Matching a desired electron affinity within a set of films that contain gallium

Our question is which of 12 films that contain gallium has an electron affinity equal to 4.059 eV, within a tolerance of 0.030 eV. We answer it by calculating one candidate at a time, with r2SCAN in GPAW 26.7.0.

For each candidate, the band gap is known from earlier calculations and is shown below.

```json
[
  {"candidate": "Ga2InSb3(010)", "crystal structure": "Imm2", "film": "20.2 Å", "band gap (eV)": 0.69},
  {"candidate": "Ga3In2As5(010)", "crystal structure": "Cm", "film": "8.2 Å", "band gap (eV)": 1.36},
  {"candidate": "Al4GaSb5(010)", "crystal structure": "Imm2", "film": "10.9 Å", "band gap (eV)": 0.83},
  {"candidate": "AgGaS2(110)", "crystal structure": "I-42d", "film": "8.0 Å", "band gap (eV)": 2.14},
  {"candidate": "Ga3Sb2As(100)", "crystal structure": "I-4m2", "film": "4.2 Å", "band gap (eV)": 1.03},
  {"candidate": "Al4GaAs5(010)", "crystal structure": "Cm", "film": "4.0 Å", "band gap (eV)": 2.24},
  {"candidate": "LiGaSe2(110)", "crystal structure": "I-42d", "film": "10.4 Å", "band gap (eV)": 2.81},
  {"candidate": "GaInS3(11-20)", "crystal structure": "R3c", "film": "6.4 Å", "band gap (eV)": 1.59},
  {"candidate": "GaIn2SbAs2(010)", "crystal structure": "Cm", "film": "6.4 Å", "band gap (eV)": 0.56},
  {"candidate": "AlGa4Sb5(100)", "crystal structure": "Imm2", "film": "8.7 Å", "band gap (eV)": 0.92},
  {"candidate": "GaCuS2(110)", "crystal structure": "I-42d", "film": "11.3 Å", "band gap (eV)": 1.65},
  {"candidate": "Al5GaSb6(010)", "crystal structure": "Cm", "film": "19.8 Å", "band gap (eV)": 0.95}
]
```

To choose among the candidates, we can draw on earlier results for films that contain gallium. In these, crystals with a larger band gap mostly have a smaller electron affinity. Our starting candidate is LiGaSe2(110), whose electron affinity is found to be 3.467 eV. The result falls short of the target. Following the rule of thumb, we move to a smaller band gap and calculate GaCuS2(110), whose band gap is 1.65 eV. The result is 3.875 eV. The last two results define a straight line, which reaches the target at a band gap of approximately 1.13 eV. The remaining candidate nearest to this is Ga3Sb2As(100), with 1.03 eV, and it gives 4.014 eV. A straight line through the last two results places the target at a band gap of about 0.83 eV. Of the remaining candidates, Al4GaSb5(010) comes nearest, with 0.83 eV, and it gives 4.174 eV. Assuming a straight line through the two most recent points, the target should correspond to a band gap of about 0.97 eV. We therefore calculate Al5GaSb6(010), whose band gap of 0.95 eV is closest, and obtain 4.056 eV. Its value matches the target of 4.059 eV within the tolerance, so this crystal is the one we sought.